For Nb (bcc), I'm looking for the share of Nb replaced by Ta that gives a density of 15.6 g/cm³ ± 0.4 g/cm³, using PBEsol in VASP. For this check, the available settings are 0, 16.7, 50, 83.3 and 100 %, so the answer has to come from one of those.

First run at 50 %: 12.9 g/cm³.
Below target. To see which way to go, the next run is at 0 %, with 8.8 g/cm³.
A straight line through the last two runs reaches the target at about 83 %. The nearest available setting is 83.3 %, which gives 15.6 g/cm³.
That is within the tolerance, so the search stops here.